# Finding, among crystals that contain copper, a crystal that meets a required formation energy

The question here is which of 14 crystals that contain copper has a formation energy of −0.93 eV/atom, within 0.08 eV/atom. The formation energy is calculated with PBEsol in the unnamed code, for one candidate at a time.

The table below gives the mean nearest-neighbour distance of every candidate, taken from earlier calculations.

\begin{tabular}{lr}
\hline
candidate & mean nearest-neighbour distance (Å) \\
\hline
NiCu2Pd3Sn2 (Pmmm) & 2.683 \\
MnCuTe2 (P4/mmm) & 2.740 \\
Cu2PbO2 (I4\_1/amd) & 1.954 \\
Ta4Cu3 (P6/mmm) & 2.553 \\
Cu3SbSe4 (I-42m) & 2.405 \\
CuAgSi4P6 (Cm) & 2.245 \\
Cu2Mo (P6/mmm) & 2.441 \\
Cu8SeO3 (F-43m) & 1.877 \\
Ti3Cu2P6TeO24 (R3) & 1.625 \\
NiCu7 (Fm-3m) & 2.508 \\
AlCu (P3m1) & 2.532 \\
AlNiCuIr (Pmmm) & 2.507 \\
GaCu4AsO8 (I-4m2) & 1.826 \\
Ba2YCu3O7 (Pmmm) & 2.066 \\
\hline
\end{tabular}

The candidates are chosen with a rule drawn from earlier results for crystals that contain copper, in which those with a larger mean nearest-neighbour distance have mostly shown a higher formation energy. For the first candidate, Cu8SeO3, the formation energy is found to be −0.13 eV/atom. The value is above the target, and the next candidate is therefore Ti3Cu2P6TeO24, whose mean nearest-neighbour distance of 1.625 Å is smaller. Its result is −2.20 eV/atom. On a linear estimate from the last two results, the target corresponds to a mean nearest-neighbour distance of roughly 1.780 Å. The closest remaining candidate is GaCu4AsO8, at 1.826 Å, which yields −0.89 eV/atom. With this value inside the tolerance, the crystal in question has been found.